Adjusting the strain along [110] under uniaxial stress to set the volume per atom of RbCl (CsCl type)

At which strain along [110] under uniaxial stress does the volume per atom of RbCl (CsCl type) reach 29.708 Å³, within 0.030 Å³? We answer this with a series of PBEsol calculations in GPAW. Only the settings 0, +1.2, +2.4 and +3.6 % were available for the calculations, and any answer must be drawn from them.

At 0 %, the initial run gives 29.182 Å³. The value so far was too low. Because stretching a crystal usually gives it more volume, the next run used +1.2 %, which gave 29.340 Å³. From the last two runs, a linear estimate puts the target at roughly +4.0 %. At +3.6 %, the closest setting available, the result is 29.704 Å³. The value is therefore acceptable, and the search concludes after three runs in total.